For Al2O3 (C2/m), the task is to find the share of Al replaced by Ga at which the lattice parameter c equals 5.7334 Å to within 0.0100 Å. The runs below are MACE-MPA-0+D3(BJ) calculations done in MACE. Calculations are available at 0, 25, 50, 75 and 100 % and at no other settings.

At 100 %, the first run gives a value of 5.8387 Å.

The first run used a setting at one end of the range, and its value came out too high. Only settings on one side remain, so the next run uses 50 %. It gives 5.7346 Å.

With this result close enough to 5.7334 Å, the search ends after two runs.